This search runs through 12 crystals that contain barium one by one. It stops at an elastic constant C11 of 175 GPa, within 10 GPa. All calculations use MACE-MPA-0 in MACE 0.3.16.

Earlier calculations supply the formation energy for each candidate. The table below gives them.

```
candidate      structure  formation energy (eV/atom)
Ba2SrRuS6            R-3                       -1.12
BaAl2PbO6         P4/mmm                       -2.31
BaFeCoAs2          I-4m2                       -0.58
BaSrTa2O6         P4/mmm                       -3.00
BaSrH4            P4/mmm                       -0.55
BaCaNb2O6         P4/mmm                       -2.86
Ba2TaAlO6         P4/mmm                       -3.07
BaSrHfTiO6         F-43m                       -3.38
Ba2AlOsO6          Fm-3m                       -2.38
Ba4NaBi3O         I4/mcm                       -1.25
Ba4AlGa3Si4H4       P3m1                       -0.46
BaPt4Si4            I4/m                       -0.85
```

Earlier results for crystals that contain barium show a trend. Those with a higher formation energy mostly have a lower elastic constant C11. This guides the choice.

1. Ba2AlOsO6 is calculated first. It gives 220 GPa.
2. That is too high. The next candidate has a higher formation energy: BaAl2PbO6, at -2.31 eV/atom. It gives 169 GPa.

This is the crystal sought. The search ends.